The task: find the share of S replaced by Se at which CdS (zinc blende) has a density of 4.99 g/cm³, give or take 0.04 g/cm³. Calculations with PBE, run in VASP, will answer it. You cannot pick any value you like here. Runs are possible at 0, 25, 50, 75 and 100 %, and at no other settings.

Our first try is at 100 %, and it gives 5.33 g/cm³.

At this point the search has one direction open: the first run used an end setting and its value was too high. So 75 % is next, and it gives 5.17 g/cm³.

From the last two runs, a linear estimate puts the target at roughly 47 %. We take 50 %, the nearest available setting, and obtain 5.00 g/cm³.

That is within the tolerance of the target, so the search is finished.